This brief looks for the biaxial strain in the (110) plane at which SrNbO3 (cubic perovskite) has a volume per atom of 13.57 Å³, to within 0.02 Å³. The calculations use PBE and are run with VASP 6.6.1. For reference, the available settings are -1.5, -0.75, 0, +0.75 and +1.5 %, and no others.

The search starts at -1.5 %, with a result of 13.18 Å³.

A value that is too low calls for a change of setting, and stretching a crystal usually gives it more volume. The next choice is -0.75 %, with a result of 13.29 Å³.

A straight line through the last two runs reaches the target at about +1.16 %. The nearest available setting is +1.5 %, which gives 13.62 Å³.

Between -0.75 % and +1.5 % the value passes the target, so +0.75 % is tried next and gives 13.51 Å³.

The search stops here with no setting found. The target of 13.57 Å³ falls between the results for the neighbouring settings +0.75 % and +1.5 %, but both miss the tolerance. The closest result is 13.62 Å³, for +1.5 %. Between them, a straight line reaches the target at about +1.16 %.